At which pressure does the volume per atom of K2LuAgCl6 (Fm-3m) come to 26.1 Å³, within 0.1 Å³? Calculations with PBE+D3 in CP2K 2026.2 answer this. Calculations can be carried out for 0, 1, 2 and 4 GPa only, and at no other setting.

Run 1 at 2 GPa: 27.3 Å³. Pressure lowers the volume per atom. With the value too high, this points to 4 GPa as the next setting. Result: 26.1 Å³. This is within tolerance of the target, and the search ends.